Using LDA in CP2K, we calculate the minimum direct gap of 10 crystals of three elements one after the other until one of them comes within 0.10 eV of 2.31 eV. All structures used here were first relaxed with r2SCAN.

The table below lists the mean atomic mass of each candidate, which is already known.

| candidate | structure | mean atomic mass (u) |
|---|---|---|
| In2BN3 | P6_3mc | 47.08 |
| ScGa3N4 | Pm | 38.77 |
| Al2BP3 | P3m1 | 26.28 |
| Zn6TeS5 | C2 | 56.68 |
| AlInO3 | R3m | 37.96 |
| LaSO | Cmce | 62.32 |
| Al4SbAs3 | Cm | 56.81 |
| Cd6TeS5 | C2 | 80.20 |
| MgZnO2 | I4_1/amd | 30.42 |
| AlPO4 | P6_422 | 20.33 |

In crystals of three elements, as earlier results show, the minimum direct gap mostly decreases as the mean atomic mass becomes higher. This served as our guide in the search. For ScGa3N4, the first candidate, the calculated minimum direct gap is 2.17 eV. Since the value is too low, the next choice is AlInO3, with a lower mean atomic mass of 37.96 u. Its result is 2.36 eV. This is the crystal we were looking for, so the search ends here.